### Screening crystals that contain niobium by maximum zone-centre phonon frequency without LO shift

We calculate the maximum zone-centre phonon frequency without LO shift of 10 crystals that contain niobium one by one with r2SCAN in VASP until one reaches 362 cm⁻¹ within 7 cm⁻¹. The following table gives the known mean atomic mass for each candidate.

| candidate | structure | mean atomic mass (u) |
|---|---|---|
| NbSiBi | P4/nmm | 110.0 |
| NbAg3S4 | P-43m | 68.1 |
| TaNbBi2 | Imm2 | 173.0 |
| NbCoSi | half-Heusler | 60.0 |
| TaNb3Sb2As2 | Pmm2 | 106.6 |
| TiNbRu2 | Heusler | 85.7 |
| Ba2TiNbO6 | Fm-3m | 51.1 |
| NbRuSb | half-Heusler | 105.2 |
| TaNb3P4 | Pmm2 | 72.9 |
| NbW | Fd-3m | 138.4 |

Among crystals that contain niobium, a higher mean atomic mass mostly goes with a lower maximum zone-centre phonon frequency without LO shift, according to earlier results. The search uses this to pick candidates. The first candidate is Ba2TiNbO6, and its maximum zone-centre phonon frequency without LO shift comes out at 709 cm⁻¹. We are above the target and move to a higher mean atomic mass: NbW, at 138.4 u, yields 252 cm⁻¹. A linear estimate from the last two results suggests a mean atomic mass of roughly 117.4 u. The closest remaining candidate is NbSiBi, with 110.0 u, whose calculation yielded 366 cm⁻¹. This is the crystal in question, and the search ends after three runs.